Finding the biaxial strain in the (010) plane that gives TiMoN2O2 (C2/m) a chosen strain normal to the plane

This section describes a search: at which biaxial strain in the (010) plane does the strain normal to the plane of TiMoN2O2 (C2/m) come to −0.53 %, within 0.06 %? The calculations were done with PET-OMat-S, using UPET. Keep in mind that calculations can be run only at -1, -0.5, +0.5 and +1 %, so the answer has to be one of these settings.

Our starting point is −0.5 %, which gives 0.29 %. The result so far is too high, and a crystal that is stretched in a plane usually gets thinner across it. On that basis the search continues with +0.5 %, which returns −0.26 %. Drawing a straight line through the last two results, we expect the target at about +0.99 %. The nearest setting we can use is +1 %, and it gives −0.53 %. This is within the tolerance, so the search ends here.